Adjusting pressure to reach a set lattice parameter a for Hf2Ti3SiCN3 (Imm2)

This section looks for the pressure at which the lattice parameter a of Hf2Ti3SiCN3 (Imm2) is 3.1022 Å, within 0.0010 Å. All runs use PET-OMAD-S in UPET 0.3.1. The accessible settings are limited to 0, 1.5, 3, 4.5 and 6 GPa, and no intermediate values can be run.

The first run, at 1.5 GPa, gives 3.1141 Å. At this stage the value is too high. Given that pressure usually shortens the lattice parameters, 3 GPa is the setting to try next, and it gives 3.1065 Å. Next, a linear estimate through the last two runs gives about 3.8 GPa, so the run is made at 4.5 GPa, the nearest available. It gives 3.0997 Å. None of the available settings gives a result within the tolerance. The target of 3.1022 Å falls between the results of the neighbouring settings 3 GPa and 4.5 GPa. 4.5 GPa is the closer of the two, with 3.0997 Å, and a straight line between both results meets the target at about 3.9 GPa.